Electron affinity of GaAlN2 (P3m1) as a function of thickness of a film with (11-20) faces

The electron affinity of GaAlN2 (P3m1) depends on the thickness of a film with (11-20) faces. The setting at which it reaches 3.901 eV, within 0.020 eV, is located here by calculations with PBEsol in Quantum ESPRESSO 7.5. The available settings are restricted to 4.7, 6.3, 7.9 and 9.4 Å, and no intermediate values can be computed.

At 9.4 Å, the starting point, the result is 3.550 eV. The next run uses 6.3 Å and gives 3.650 eV. It was chosen because the first run, at a setting at one end of the range, had given a value that was too low, which left only settings on one side. Although the change moved toward the target, it fell short, so the search proceeds further, to 4.7 Å. The result there is 3.904 eV. This result agrees with the target of 3.901 eV within the tolerance, and the search ends after three runs.

The table below records each run in the sequence in which it was performed.

| thickness (Å) | electron affinity (eV) |
|---|---|
| 9.4 | 3.550 |
| 6.3 | 3.650 |
| 4.7 | 3.904 |